Using PBE in VASP 6.6.1, I look for the share of Se replaced by Te at which the formation energy of In4Se3S (single layer) equals -0.47 eV/atom, within 0.01 eV/atom. You can choose among 0, 33.3, 66.7 and 100 %, since these are the settings at which runs can be done.

My first run, at 100 %, gives -0.36 eV/atom. Because the first setting was already the last one available in its direction, a value that is too high leaves me with one side to search. I pick 33.3 % and obtain -0.47 eV/atom. The result lies within the tolerance, so I am done after two runs.